Among 14 crystals that contain hafnium, one with a maximum atomic spin moment of 0.452 μB within 0.040 μB is sought. rev-vdW-DF2 calculations in VASP treat one candidate at a time. Known volume per atom of the candidates, from earlier calculations:

```
candidate   structure  volume per atom (Å³)
HfCo        CsCl type                15.243
HfVSe2S2         P3m1                21.050
HfVSnSe6         P3m1                23.720
Hf2VTe2S4        C2/m                24.336
Hf2VSe6         P-3m1                23.157
Zr2HfVS8         P3m1                20.967
HfVS4           P-3m1                19.554
Zr2HfVO8         P3m1                13.441
HfNbCr2N2        P4mm                11.477
HfTiVTe2S4         Cm                22.304
HfVSeS3          P3m1                20.163
HfVTe4           P2/m                27.370
HfCrTe2S2        P2/m                23.244
HfVSe4           C2/m                22.398
```

The candidates are crystals that contain hafnium. Earlier results for crystals that contain hafnium indicate that a larger volume per atom mostly comes with a larger maximum atomic spin moment, and this guides which candidate is tried.

1. HfVSe4 comes first and gives 1.193 μB.
2. The next candidate, HfCo, has a smaller volume per atom of 15.243 Å³ and gives 0.437 μB.

The value lies within the tolerance, so this crystal is the answer to the search.